Among 11 crystals that contain dysprosium, a crystal with a net spin moment per atom of 2.356 μB, within 0.050 μB, is sought. Each net spin moment per atom comes from a PBE calculation in VASP 6.6.1, done one candidate after another.

Values of the mean nearest-neighbour distance from earlier calculations are collected below for all candidates.

<table>
<tr><th>candidate</th><th>structure</th><th>mean nearest-neighbour distance (Å)</th></tr>
<tr><td>DyZn</td><td>CsCl type</td><td>3.130</td></tr>
<tr><td>LaDyRu6B3C</td><td>P-6m2</td><td>2.314</td></tr>
<tr><td>DyBi2O4F</td><td>P4/mmm</td><td>2.383</td></tr>
<tr><td>LaDyRu6BC3</td><td>P-6m2</td><td>2.289</td></tr>
<tr><td>BaSrDySbO6</td><td>F-43m</td><td>2.227</td></tr>
<tr><td>DyH3O3</td><td>P6_3/m</td><td>1.182</td></tr>
<tr><td>DyBi2ClO4</td><td>P4/mmm</td><td>2.417</td></tr>
<tr><td>DyAl2</td><td>cubic Laves</td><td>2.952</td></tr>
<tr><td>DyClO</td><td>P4/nmm</td><td>2.544</td></tr>
<tr><td>DyCo2GeSn</td><td>I4mm</td><td>2.521</td></tr>
<tr><td>KDyS2</td><td>R-3m</td><td>2.885</td></tr>
</table>

Among crystals that contain dysprosium, a larger mean nearest-neighbour distance has mostly gone with a larger net spin moment per atom in earlier results. The search uses this as a guide.

First, DyAl2 is calculated, giving 1.592 μB. Since the result is too low, DyZn is chosen for its larger mean nearest-neighbour distance (3.130 Å). It gives 2.337 μB. This is within the tolerance of the target, so this crystal is the one sought.